Calculations with VASP 6.6.1 at the HSE06 level were used to find the strain along [111] under uniaxial stress for which the minimum direct gap of GaAs (zinc blende) lies within 0.020 eV of 1.015 eV. Only a fixed set of settings could be run, namely 0, +1.2, +2.4 and +3.6 %.

At 0 %, the first calculation yielded 1.388 eV. At the extreme setting used first, the result came out too high. This left settings on one side only, and the following run, at +2.4 %, gave 1.156 eV. A straight line through the last two runs reaches the target at about +3.9 %. The nearest available setting is +3.6 %, and it gave 1.024 eV. Since this value lies within the tolerance, no further runs were needed, and the search took three runs in total.